At which biaxial strain in the (110) plane does the minimum direct gap of SiC (zinc blende) come to 4.16 eV? The tolerance is 0.02 eV. To answer this, I ran PBEsol calculations in Quantum ESPRESSO. The set of possible settings is 0, +1, +2 and +3 %, and no others can be run.

At +3 %, the first run gives 4.00 eV. The first result, taken at the outermost setting, was under the target. The search can only move one way from there, so +2 % followed, giving 4.16 eV. The result matches 4.16 eV within the tolerance. So the search stops after two runs.